For Ga2In2Se3S (single layer), we search for the biaxial strain in its plane that gives a band gap of 0.734 eV within 0.040 eV. The calculations use PBE in GPAW 26.7.0. Calculations are possible at 0, +1.2, +2.4 and +4.8 % and at no intermediate or further settings.

The search begins at +2.4 %, where the result is 1.129 eV. The result exceeds the target, but one run alone does not indicate the direction. A second run at +4.8 % gives 0.754 eV. The value falls within the tolerance, and the search concludes here.